To find the biaxial strain in the (001) plane that gives TiC (rock salt) a density of 4.76 g/cm³ (within 0.01 g/cm³), I ran UPET with PET-OMat-S at several settings. The calculations can only be done at -1.6, -0.8, 0, +0.8 and +1.6 %, so those are the values to pick from.

At 0 %, the result was 4.87 g/cm³.

We are too high at this point. It is known that stretching a crystal usually lowers its density. That points to +1.6 %, which gives 4.76 g/cm³. This lies within the tolerance of the target. The search took two runs.